**Finding the pressure at which GaInN2 (P6_3mc) reached the volume per atom we wanted**

What we set out to find was the pressure that brought the volume per atom of GaInN2 (P6_3mc) to 12.562 Å³ within 0.030 Å³, using PBE calculations in VASP 6.6.1. Only the settings 0, 2, 4, 6 and 8 GPa are admissible for the calculations.

To begin with we ran at 0 GPa, and the result was 13.101 Å³. Since pressure lowers the volume per atom, and our value was too high, we went to 4 GPa next. It came out at 12.730 Å³. Going by a straight line through the two latest results, the target sat at roughly 5.8 GPa. The closest setting on offer was 6 GPa, which came out at 12.565 Å³. That was within the tolerance, so we stopped there.

For reference, this is every run we made, listed in the order we made them.

| pressure (GPa) | volume per atom (Å³) |
|---|---|
| 0 | 13.101 |
| 4 | 12.730 |
| 6 | 12.565 |